Pressure as a control parameter for the volume per atom of Sc2TiInO6 (R3)

The pressure at which the volume per atom of Sc2TiInO6 (R3) equals 11.886 Å³ within 0.020 Å³ is sought. Calculations are carried out with PET-OMat-S in UPET. The available settings are limited to 0, 2, 4 and 6 GPa, and no runs are possible at other values.

The first run is made at 0 GPa and gives 12.020 Å³.
So far the result is too high. It is known that pressure lowers the volume per atom. The search is therefore moved to 4 GPa, and 11.741 Å³ is obtained.
From a linear estimate based on the last two results, the target is expected near 1.9 GPa. The closest setting that can be used is 2 GPa, where 11.876 Å³ is obtained.
The target is thereby met within the tolerance, so no further runs are made.